I want to find the pressure at which Sr2HfMnO6 (P4/mmm) has a volume per atom of 11.50 Å³, within 0.05 Å³. For this I use PBEsol in VASP 6.6.1. My calculations are limited to the following settings: 0, 5, 10, 15 and 20 GPa.

Starting at 0 GPa, I find 12.40 Å³. I have a value that is too high. Because pressure lowers the volume per atom, the next setting to try is 5 GPa, and it yields 12.07 Å³. If the value changed linearly, the target would be reached at about 13.6 GPa. The closest available setting is 15 GPa. It gives 11.53 Å³. That is within the tolerance, so I stop here.